### Finding the pressure that gives SrCaZrHfO6 (F-43m) its target volume per atom

We want the pressure at which the volume per atom of SrCaZrHfO6 (F-43m) comes to 12.9 Å³, give or take 0.1 Å³. Calculations with PBEsol in VASP should tell us. The settings available for runs are 0, 3, 6 and 12 GPa, and only those.

The first run, at 0 GPa, gives 13.8 Å³. So far the result is too high. We know that pressure lowers the volume per atom, so that points to 6 GPa as the next setting. It gives 13.3 Å³.

A straight line through the last two runs reaches the target at about 10.8 GPa. The nearest available setting is 12 GPa, which gives 12.9 Å³. Good enough: it is inside the tolerance band around 12.9 Å³, so no further runs are needed.